A search over the strain along [100] under uniaxial stress for a chosen band gap of SiSn3O8 (P2)

For SiSn3O8 (P2), the goal is a band gap of 1.52 eV within 0.01 eV, and PBEsol calculations in VASP are used to find the strain along [100] under uniaxial stress that achieves it. Because the runs could be performed only at 0, +1, +2 and +3 %, the search for the wanted value is restricted to these settings.

The search opens with a run at 0 %, which gives 1.61 eV.

With the first run at a limit of the range and its value too high, the search could move in one direction only. It turned next to +2 %, and the result was 1.55 eV.

Drawing a straight line through the last two results places the target near +3.0 %. The run at +3 %, the nearest possible setting, gives 1.50 eV.

Neither +2 % nor +3 % meets the target within the tolerance, even though these neighbouring settings give results on either side of 1.52 eV. The smaller deviation belongs to +3 %, which gives 1.50 eV, while a straight line between the two results reaches the target near +2.6 %.